Using GPAW 26.7.0 and r2SCAN+D3(BJ), we sought the strain along [001] under uniaxial stress at which the minimum direct gap of AlGa2N3 (Immm) comes to 2.203 eV, with a tolerance of 0.020 eV. The geometries come from an earlier r2SCAN relaxation. The possible settings are -1, -0.5, 0, +0.5 and +1 %, and no others.

Starting at +1 %, we obtain 1.873 eV.
Since the first run was already at an end of the range and came out too low, all remaining settings lie on one side. +0.5 % is next and gives 1.955 eV.
A linear estimate from the last two runs puts the target at about −1.01 %, so we run the closest setting, −1 %, and get 2.202 eV.
The result is within tolerance, which ends the search after three runs.